The aim is to find the strain along [100] under uniaxial stress at which CeAlGe (I4_1md) has a density of states near the Fermi level of 2.11 states/eV per atom, to within 0.01 states/eV per atom. Calculations were carried out with PBEsol in GPAW. Only the following settings can be computed: -3, -1.5, 0, +1.5 and +3 %.

The value obtained at +3 %, the starting point, is 2.22 states/eV per atom. With the first run at the outermost setting and its value too high, only settings on the opposite side are left to consider. The next run, at 0 %, gives 2.16 states/eV per atom. The last two runs, joined by a straight line, point to approximately -2.5 %. At -3 %, the closest available setting, the value is 2.12 states/eV per atom. This result is close enough to the target, within the stated tolerance, and the search ends at this point.